Reaching a chosen minimum direct gap in LiTi2AlO6 (Pmm2) by adjusting the pressure

For LiTi2AlO6 (Pmm2), the pressure giving a minimum direct gap of 1.6 eV within 0.1 eV is sought through LDA calculations in SIESTA 5.4.2. Crystal structures were relaxed beforehand with PBE. Within this study, simulations are restricted to 0, 3, 6 and 9 GPa.

We start at 0 GPa and obtain 3.1 eV.

An initial calculation at the limit of the range gave a value above the target. Only settings in one direction are therefore left, and 3 GPa follows with 2.8 eV.

Still short of the target after a step in the right direction, the search continues at 9 GPa, yielding 1.4 eV.

The results at 3 GPa and 9 GPa bracket the target. At 6 GPa, between them, the value is 1.6 eV.

This lies within the tolerance of the target, so the search ends after four runs.

The complete sequence of calculations is summarized in the following table, in order of execution.

| pressure (GPa) | minimum direct gap (eV) |
|---|---|
| 0 | 3.1 |
| 3 | 2.8 |
| 9 | 1.4 |
| 6 | 1.6 |